Fe2Si (P-3m1): biaxial strain in the (0001) plane required for a target maximum zone-centre phonon frequency without LO shift

The aim is the biaxial strain in the (0001) plane that brings the maximum zone-centre phonon frequency without LO shift of Fe2Si (P-3m1) to 363.98 cm⁻¹, within 1.00 cm⁻¹. Calculations with PBEsol in the unnamed code answer this. Runs exist for -0.5, 0, +0.5 and +1 % and for no other setting.

We start at -0.5 %, which gives 381.12 cm⁻¹.
The value from the first run, made at an extreme setting, exceeds the target. The search therefore moves to the settings on one side, starting with +0.5 %, which gives 364.54 cm⁻¹.
The result matches the target of 363.98 cm⁻¹ within tolerance, and no further runs are needed.